The question was which of 9 crystals of three elements would reach a density of 3.04 g/cm³, to within 0.10 g/cm³. To answer it, the density was calculated for one candidate after another with PBE, using VASP 6.6.1.

Before the search began, the mean atomic mass of each candidate was known. It is given below.

| candidate | mean atomic mass (u) |
|---|---|
| Be3Se2S (I4/mmm) | 36 |
| InBBi2 (P-4m2) | 136 |
| TiMoSi6 (R3m) | 39 |
| Sn5PbS6 (P4/mmm) | 83 |
| TlMoS2 (P4/mmm) | 91 |
| In2CdO4 (spinel) | 58 |
| AlIn3Sb2 (P-6m2) | 102 |
| BaSr2O2 (Fmmm) | 69 |
| Be2H3O (Amm2) | 6 |

Earlier results showed a trend for crystals of three elements: those with a higher mean atomic mass mostly had a higher density. This guided which candidate was tried.

The search began with TiMoSi6. Its density came out as 4.35 g/cm³. Because the result was too high, the search turned to a lower mean atomic mass. Be2H3O, with a mean atomic mass of 6 u, gave 1.34 g/cm³. From a straight line through the last two results, the target corresponded to a mean atomic mass of about 25 u. Among the candidates left, Be3Se2S was nearest at 36 u. Its result was 3.06 g/cm³. This identified the crystal that had been sought, so no more candidates were checked.